Target lattice parameter a for GaSb (zinc blende): scan of share of Sb replaced by As

The lattice parameter a of GaSb (zinc blende) is to reach 5.94 Å within 0.02 Å. The share of Sb replaced by As needed is found by calculations with LDA in VASP 6.6.1. Only the settings 0, 25, 50, 75 and 100 % are available for runs.

The first run, at 50 %, gives 5.84 Å. The result is too low, but a single run does not give the direction. At 25 %: 5.95 Å. That matches 5.94 Å within tolerance, and the search stops here, after two runs.